The search runs over 8 films that contain gallium. The target electron affinity is 4.1 eV, within 0.1 eV. One candidate at a time gets a WC calculation in SIESTA.

We start from what earlier calculations give us. That is the band gap of every candidate, listed below.

| candidate | crystal structure | film | band gap (eV) |
|---|---|---|---|
| GaCuSe2(110) | I-42d | 9.9 Å | 1.1 |
| AlGaInN3(100) | – | 10 Å, Ga at the surface | 1.1 |
| GaAs(110) | zinc blende | 4.0 Å | 1.6 |
| GaIn2P3(100) | I-4m2 | 8.1 Å | 1.2 |
| Y3GaO6(0001) | – | 10 Å, Ga at the surface | 3.9 |
| GaInAsP(11-20) | R3m | 4.0 Å | 1.7 |
| GaBi(110) | zinc blende | 4.6 Å | 0.7 |
| Ga2Se3(10-11) | R-3c | 8.0 Å | 0.8 |

For films that contain gallium, a larger band gap mostly goes with a smaller electron affinity. That is what earlier results show. So it guides which candidate we pick.

1. We start with GaAs(110). The result is 3.5 eV.
2. The result is too low, so the next band gap should be smaller. Ga2Se3(10-11) has 0.8 eV. It gives 5.0 eV.
3. Draw a straight line through the last two results. It puts the target at a band gap of about 1.3 eV. Of the crystals left, GaIn2P3(100) comes nearest, at 1.2 eV. It gives 3.9 eV.
4. The value is below the target. Next comes a crystal with a smaller band gap: GaCuSe2(110), at 1.1 eV. Its result is 4.1 eV.

That result falls inside the tolerance. The search ends here with this crystal, after four runs.